**A crystal with a chosen density among crystals that contain sulfur**

The question is which of 11 crystals that contain sulfur reaches a density of 5.269 g/cm³, within 0.100 g/cm³. Each candidate is calculated in turn, with MACE-MPA-0 in MACE.

The table gives the known mean atomic mass of each candidate.

| candidate | structure | mean atomic mass (u) |
|---|---|---|
| Pb4Te2SeS | P2/m | 149.38 |
| SnSO5 | Pnma | 32.97 |
| SnSb2Te2S2 | I-4m2 | 97.36 |
| ZrHgS3 | R-3c | 77.60 |
| Ba2H3S6N | P-62m | 40.34 |
| ZrSO | P-4m2 | 46.43 |
| CdSO4 | Pmn2_1 | 34.74 |
| Mg4HgSe2S3 | R3m | 55.19 |
| MgCu2GeSe2S2 | C2 | 55.76 |
| Zn4HgSe2S3 | R3m | 71.62 |
| Li2MnSnS4 | I-42m | 39.47 |

For crystals that contain sulfur, earlier results link mean atomic mass and density. A higher mean atomic mass mostly comes with a higher density. The choice below follows this.

1. Run 1 is for Pb4Te2SeS. It gives 7.743 g/cm³.
2. The last result is too high, so the search moves to a lower mean atomic mass. SnSb2Te2S2 (97.36 u) gives 5.590 g/cm³.
3. A linear estimate places the target near a mean atomic mass of 89.60 u. The next candidate is ZrHgS3 (77.60 u), the closest of those remaining, with a result of 5.497 g/cm³.
4. The result is too high. Next is a crystal with a lower mean atomic mass: Zn4HgSe2S3, with 71.62 u. It gives 5.221 g/cm³.

This crystal meets the target. The search is complete.